A search among crystals of space group P4/mmm that contain platinum for a given maximum zone-centre phonon frequency without LO shift

Among 10 crystals of space group P4/mmm that contain platinum, one with a maximum zone-centre phonon frequency without LO shift of 254.37 cm⁻¹ (tolerance 4.00 cm⁻¹) is sought. Candidates are calculated one after the other with EAM in LAMMPS.

The following table lists the volume per atom of each candidate, taken from earlier calculations.

| candidate | volume per atom (Å³) |
|---|---|
| Fe9Pd2Pt | 12.4 |
| CoNi6Pt | 11.2 |
| Fe7Pd6Pt | 13.3 |
| Fe5Pd4Pt | 13.2 |
| Co7Pd6Pt | 13.1 |
| FeAuPt2 | 14.4 |
| PdPt | 14.7 |
| Co2Ni5Pt | 11.2 |
| FePdPt2 | 13.9 |
| Fe6AgPt | 12.8 |

Since earlier results for crystals of space group P4/mmm that contain platinum show that a larger volume per atom mostly goes with a lower maximum zone-centre phonon frequency without LO shift, the volume per atom serves as a guide in this search.

Starting with FePdPt2, we obtain a maximum zone-centre phonon frequency without LO shift of 219.35 cm⁻¹.

Since the value is too low, the next candidate is Co7Pd6Pt, with a smaller volume per atom of 13.1 Å³. Its result is 257.61 cm⁻¹.

It matches the target of 254.37 cm⁻¹ within the tolerance, and the search stops after two runs.